## Looking through films with (001) faces for a suitable ionisation energy

There are 12 films with (001) faces to choose from, and the one wanted has an ionisation energy of 6.038 eV, to within 0.080 eV. Its ionisation energy is found by calculations with PBE in VASP, done for one candidate after another.

The mean nearest-neighbour distance of each candidate is already known from earlier calculations and is listed in the table below.

| candidate | crystal structure | film | mean nearest-neighbour distance (Å) |
|---|---|---|---|
| MgTa2O6(001) | P4_2/mnm | 4.6 Å | 1.88 |
| Ag2CO3(001) | P2_1/m | 15.0 Å | 1.59 |
| HfTiO4(001) | P2/c | 7.7 Å | 1.95 |
| Mg4ZnO5(001) | Immm | 22.6 Å | 2.09 |
| RuTe2(001) | Pa-3 | 9.7 Å | 2.59 |
| CaSe(001) | rock salt | 14.7 Å | 2.95 |
| LuTaO4(001) | P2/c | 5.2 Å | 1.92 |
| KI(001) | rock salt | 10.8 Å | 3.56 |
| Nb3N5(001) | Cmcm | 10.3 Å | 1.95 |
| ScGaO3(001) | C2/m | 11.7 Å | 1.89 |
| PbCO3(001) | Pnma | 4.3 Å | 1.53 |
| ZrO2(001) | I4_1/amd | 13.5 Å | 2.08 |

Among films with (001) faces, the ionisation energy has mostly been found to decrease as the mean nearest-neighbour distance becomes larger in earlier results, so this helped decide which candidate to try next. The first calculation is for RuTe2(001) and gives 4.759 eV. The result lies below the target, so MgTa2O6(001) is tried next, as its mean nearest-neighbour distance is smaller (1.88 Å). It gives 7.507 eV. A straight line through the two latest results points to a mean nearest-neighbour distance near 2.26 Å. The remaining candidate closest to this is Mg4ZnO5(001) (2.09 Å). The calculation yields 4.630 eV. Since the result is below the target, a crystal with a smaller mean nearest-neighbour distance is chosen next. This is ScGaO3(001), whose mean nearest-neighbour distance is 1.89 Å, and it gives 6.562 eV. The result lies above the target, so ZrO2(001) is tried next, as its mean nearest-neighbour distance is larger (2.08 Å). It gives 5.918 eV. This is too low, so the next candidate has a smaller mean nearest-neighbour distance: HfTiO4(001), with 1.95 Å. It gives 6.083 eV. With 6.083 eV, HfTiO4(001) is close enough to 6.038 eV, and the search ends after six runs.